For SnO2 (C2), the biaxial strain in the (001) plane giving a minimum direct gap of 2.36 eV within 0.01 eV is located with PBEsol calculations in Quantum ESPRESSO. The accessible settings are limited to -2, -1, 0, +1 and +2 %.

The first run, at +2 %, gives 2.31 eV. The value from the first run, made at an extreme setting, is below the target. The search therefore moves to the settings on one side, starting with 0 %, which gives 2.39 eV. A straight line through the last two runs reaches the target at about +0.8 %. The nearest available setting, +1 %, gives 2.35 eV. The result matches the target of 2.36 eV within tolerance, and no further runs are needed.